**Screening crystals of space group Pnma for a target minimum optical phonon frequency**

Out of 14 crystals of space group Pnma, I want one whose minimum optical phonon frequency comes to 122 cm⁻¹ within 6 cm⁻¹. The calculations use PET-OMAD-S in UPET, and I do them for one candidate at a time.

I collected the volume per atom of the candidates from earlier calculations in the following table.

```
candidate,volume per atom (Å³)
LiMgN,10.4
ScPdSi,16.1
ZrSi,17.3
PdSi,14.5
TaPdSi,14.7
Sr2Ge,32.3
HfPtSi,15.8
PbBr2,30.0
Ca2Si,26.5
TiB,10.4
Ta2As3,17.5
CaH2,11.4
LaSi,24.8
ZrNiSi,14.6
```

Earlier results for crystals of space group Pnma show that those with a larger volume per atom mostly have a lower minimum optical phonon frequency. This relation guides the choice among the candidates. The first calculation, for Sr2Ge, gives a minimum optical phonon frequency of 58 cm⁻¹. Since the result is below the target, I picked a crystal with a smaller volume per atom: LaSi, at 24.8 Å³. It gives 82 cm⁻¹. A straight line through the last two results puts the target at a volume per atom of about 12.3 Å³. Of the remaining candidates, CaH2 comes nearest (11.4 Å³), and it gives 121 cm⁻¹. This is the crystal I was looking for, so the search ends here.